Here the search runs over 12 crystals that contain tin, seeking a band gap of 3.354 eV within 0.100 eV. We compute one candidate at a time, with r2SCAN in VASP 6.6.1.

The following table collects the mean nearest-neighbour distance of the candidates, as found in earlier calculations.

```
candidate              mean nearest-neighbour distance (Å)
K2SnO3 (Pnma)                                         2.22
SiSn2 (Imm2)                                          2.64
Li2MgSnS4 (Pc)                                        2.41
Sn2Pb3O7 (Cmcm)                                       2.17
GeSnTeSe (P4/mmm)                                     2.99
BaAg2SnS4 (I222)                                      2.53
SnSe (rock salt)                                      3.01
Si4GeSnN8 (Pm)                                        1.76
KNaLa2Sn4O12 (I4/mmm)                                 2.18
Zr10AlSi6Sn (P-31m)                                   2.77
Ni2CuAg3Sn2 (Pm)                                      2.67
Au3Sn (Cu3Au type)                                    3.00
```

The choice is guided by what earlier results show for crystals that contain tin, namely that a larger mean nearest-neighbour distance mostly comes with a smaller band gap.

For the first candidate, Zr10AlSi6Sn, the calculation gives 0.000 eV.

That is too low, so next we take a crystal with a smaller mean nearest-neighbour distance: Si4GeSnN8, whose mean nearest-neighbour distance is 1.76 Å. It gives 3.296 eV.

The search is therefore over: this crystal meets the requirement.